## Search for a target Young's modulus among crystals of the CsCl type

The search looks among 14 crystals of the CsCl type for one with a Young's modulus of 255.0 GPa, within 10.0 GPa. Candidates are calculated one by one with r2SCAN in VASP. Below is the mean nearest-neighbour distance of each candidate, taken from earlier calculations.

| candidate | mean nearest-neighbour distance (Å) |
|---|---|
| TiAu | 2.8221 |
| NbMo | 2.7974 |
| SnTe | 3.3663 |
| BeNi | 2.2419 |
| KI | 3.7175 |
| MnNi | 2.5271 |
| HfPt | 2.8666 |
| CsBr | 3.7458 |
| LaCd | 3.3988 |
| HfRu | 2.7940 |
| TiOs | 2.6702 |
| CsAu | 3.7073 |
| TaCo | 2.6606 |
| HfCo | 2.7384 |

For crystals of the CsCl type, earlier results link the mean nearest-neighbour distance to the Young's modulus: where the mean nearest-neighbour distance is larger, the Young's modulus is mostly lower. The choice of candidates follows this.

1. The search starts with NbMo, which gives 210.7 GPa.
2. Too low, so the search moves to a smaller mean nearest-neighbour distance. TaCo, with 2.6606 Å, gives 258.2 GPa.

This is the crystal sought. The search took two runs.